The task is to find the shear strain between [110] and [001] at which WSi2 (I4/mmm) has a mean nearest-neighbour distance of 2.5680 Å, within 0.0010 Å. The runs use r2SCAN in VASP. The set of possible settings is fixed. It consists of 0, +1.5, +3 and +4.5 %.

A first calculation at 0 % yields 2.5894 Å.

The first run used a setting at one end of the range. Its result was too high. Only settings on one side remain. The next run uses +3 % and gives 2.5793 Å.

The step was in the right direction. It was too small. At +4.5 % the value is 2.5674 Å.

The target was 2.5680 Å. This result is within the tolerance, so the search ends.

By interpolation, the value would be exactly 2.5680 Å at about +4.42 %.